Question: which of the 14 crystals that contain sulfur has a band gap of 0.92 eV, within 0.10 eV? The band gap is calculated with r2SCAN+D4 in the unnamed code, one candidate at a time.

Already available for all candidates is the mean atomic mass:

| candidate | structure | mean atomic mass (u) |
|---|---|---|
| WS2 | R3m | 82.65 |
| ZnS | zinc blende | 48.72 |
| Sn2S3 | Pnma | 66.72 |
| PbS | Cmcm | 119.63 |
| Na2S | antifluorite | 26.01 |
| CdS | rock salt | 72.23 |
| Cu2ZnSnS4 | I-42m | 54.93 |
| SiS2 | Ibam | 30.74 |
| PbS | rock salt | 119.63 |
| Li2S | antifluorite | 15.31 |
| SiS2 | I-42d | 30.74 |
| BeSO4 | I-4 | 17.51 |
| Cu2ZnSnS4 | Pmn2_1 | 54.93 |
| Rb2S | antifluorite | 67.67 |

Trend for crystals that contain sulfur from earlier results: higher mean atomic mass, mostly smaller band gap. The candidates are chosen accordingly. First, SiS2 (Ibam). Result: 3.17 eV. Since the last result is too high, the next candidate has a higher mean atomic mass: Sn2S3, at 66.72 u, giving 0.94 eV. This meets the target of 0.92 eV, so the search ends with this crystal.